Which of the crystals that contain copper has the wanted density?

Using Quantum ESPRESSO 7.5 with PBEsol, we calculate the density of 12 crystals that contain copper one at a time until one comes within 0.100 g/cm³ of 5.659 g/cm³. The mean atomic mass is already known for each candidate and is listed below.

```
candidate           mean atomic mass (u)
Mn2Cu2SbAs (P4mm)                  72.27
AlInCu2O4 (C2/m)                   41.61
Sc2CuAu (P4/mmm)                   87.61
Sr2CuO3 (Immm)                     47.80
TlCuSe2 (I-42d)                   106.47
LiYCu2P2 (P-3m1)                   47.48
InCuO2 (P6_3/mmc)                  52.59
KCuO (P6_3/mmc)                    39.55
SrFeCuO3 (Amm2)                    42.50
TiCu (WC type)                     55.71
Al6CuPt2 (P-3m1)                   68.40
NaIn2CuTe2Se2 (C2)                 91.16
```

For crystals that contain copper, a higher mean atomic mass has mostly gone along with a higher density in earlier results. That trend guides which candidate to try.

First up is LiYCu2P2, which gives 5.459 g/cm³. That is too low, so we turn to a crystal with a higher mean atomic mass: Sr2CuO3, whose mean atomic mass is 47.80 u. It gives 5.594 g/cm³. So this crystal is the one sought, found in two runs.